One candidate at a time, PET-MAD-S 1.6 calculations in UPET 0.3.1 give the density of 10 crystals of space group Pm-3m that contain carbon, until one reaches 4.23 g/cm³ within 0.40 g/cm³. For every candidate, the mean atomic mass is known in advance:

| candidate | mean atomic mass (u) |
|---|---|
| V3WC4 | 48.1 |
| HfTa3C4 | 96.2 |
| Nb3WC4 | 63.8 |
| Sc3GaC | 43.3 |
| Ta3WC4 | 96.8 |
| TaV3C4 | 47.7 |
| Mg3GaC | 30.9 |
| Lu3InC | 130.3 |
| Ti3TaC4 | 46.6 |
| Y3GaC | 69.7 |

Among crystals of space group Pm-3m that contain carbon, a higher mean atomic mass has mostly gone with a higher density in earlier results, and the search uses this.

We begin with Mg3GaC. Its density comes out as 3.08 g/cm³. To raise the result, we choose Sc3GaC, whose mean atomic mass of 43.3 u is higher. The calculation gives 4.06 g/cm³. Its value matches the target of 4.23 g/cm³ within the tolerance, so this is the crystal the search looked for.